## Screening crystals that contain thallium for a chosen value of transverse speed of sound

I want to find which of 11 crystals that contain thallium has a transverse speed of sound of 3.0 km/s, within 0.1 km/s. I calculate the transverse speed of sound one candidate at a time with PET-OMat-S in UPET. I already have the mean atomic mass for all candidates, as follows.

| candidate | mean atomic mass (u) |
|---|---|
| TlGeI3 (cubic perovskite) | 131.54 |
| GaTlSeS (P4/mmm) | 96.28 |
| CaScTlN2 (R3m) | 63.49 |
| TlSe (I4/mcm) | 141.68 |
| InTlCu2Se4 (I-4) | 95.27 |
| AlGaTl4Sb6 (Pm) | 137.07 |
| Tl2GeTe (I-42d) | 152.25 |
| Y3TlC (Pm-3m) | 96.62 |
| Tl4C3 (R-3m) | 121.94 |
| InTlCu2Se2S2 (P-4) | 83.54 |
| K2InTl (F-43m) | 99.35 |

In earlier results for crystals that contain thallium, the mean atomic mass and the transverse speed of sound mostly move in opposite directions, with a higher mean atomic mass usually meaning a lower transverse speed of sound. This guides my choice.

I start with TlGeI3, which gives 1.4 km/s.

To bring the value up I go to a lower mean atomic mass: CaScTlN2 at 63.49 u gives 2.9 km/s.

This is the crystal I was looking for.